For VO2 (P4_2/mnm) we ask which share of V replaced by Ti gives a net spin moment per atom of 0.09 μB within 0.01 μB. The answer comes from a series of GAM calculations carried out in VASP. Keep in mind that the structures were not relaxed with the same method: the relaxation was done with r2SCAN. Keep in mind that runs are possible only at 0, 25, 50 and 75 %.

We begin with 50 %, which gives 0.17 μB. That is too high, and from a single run we cannot tell which way to go. A second run at 75 % gives 0.08 μB. That is within the tolerance, and the search ends here. An interpolation between the runs puts exactly 0.09 μB at roughly 72.2 %.